# Minimum direct gap among crystals that contain tungsten

The question here is which of 8 crystals that contain tungsten reaches a minimum direct gap of 2.00 eV, give or take 0.04 eV. We calculated the minimum direct gap one candidate at a time, using revPBE in GPAW 26.7.0. Before these calculations, the crystal structures had been relaxed with rev-vdW-DF2. Here is the mean atomic mass of each candidate, which is known before the search starts.

| candidate | structure | mean atomic mass (u) |
|---|---|---|
| WMoTe4 | P-3m1 | 131.70 |
| WMoSe4 | P-6m2 | 99.28 |
| WMoTe4 | P-6m2 | 131.70 |
| WTeSe | P-6m2 | 130.14 |
| WMo3Te7Se | P3m1 | 120.32 |
| WSe2 | R3m | 113.93 |
| WMo3O12 | Pm | 41.48 |
| WMoTe3Se | P3m1 | 123.59 |

Among crystals that contain tungsten, earlier results show that a smaller minimum direct gap is mostly found where the mean atomic mass is higher. This guided our choice.

The first candidate is WMoSe4, and its minimum direct gap comes out as 1.27 eV. Since this is too low, the next candidate should have a lower mean atomic mass. We chose WMo3O12 (41.48 u) and got 1.99 eV. That is close enough, so this is the one.